**Setting the mean nearest-neighbour distance of CdI2 (single layer) by adjusting the biaxial strain in its plane**

Question: for which biaxial strain in its plane is the mean nearest-neighbour distance of CdI2 (single layer) equal to 2.944 Å, within 0.001 Å? I settle it with calculations at the LDA level in GPAW 26.7.0. For the calculations, I am limited to 0, +1, +2 and +3 %.

The first run, at 0 %, gives 2.936 Å. The result is too low. I know that stretching a crystal usually moves its atoms apart, so the next setting is +1 %. It gives 2.944 Å. Answer: +1 %. The value there, 2.944 Å, meets the target after two runs.